Tuning the maximum zone-centre phonon frequency without LO shift of VN (NiAs type) by varying the biaxial strain in the (0001) plane

Using GFN1-xTB in tblite, we searched for the biaxial strain in the (0001) plane at which VN (NiAs type) has a maximum zone-centre phonon frequency without LO shift of 461.7 cm⁻¹, within 0.7 cm⁻¹. Only -1, -0.5, 0, +0.5 and +1 % are available as settings for the runs.

The first run, at 0 %, gives 455.5 cm⁻¹. The value is too low, and one run does not show which way to go. A run at -1 % gives 461.6 cm⁻¹. The result is close enough to 461.7 cm⁻¹, so no further runs were needed.